The question addressed here is which biaxial strain in the (001) plane gives GaN (zinc blende) a volume per atom of 11.48 Å³, with a tolerance of 0.01 Å³. The answer is obtained from r2SCAN calculations in the unnamed code. Runs can be carried out at 0, +1, +2 and +3 % only.

A first calculation is carried out at 0 %. It gives 11.37 Å³.

The present value is too low. As stretching a crystal usually gives it more volume, the appropriate next setting is +2 %. The calculation at this setting gives 11.57 Å³.

On a linear estimate from the last two runs, the target lies near +1.1 %. The closest setting available is +1 %, and the result there is 11.48 Å³.

This value agrees with the target of 11.48 Å³ within the tolerance, so no further run is required.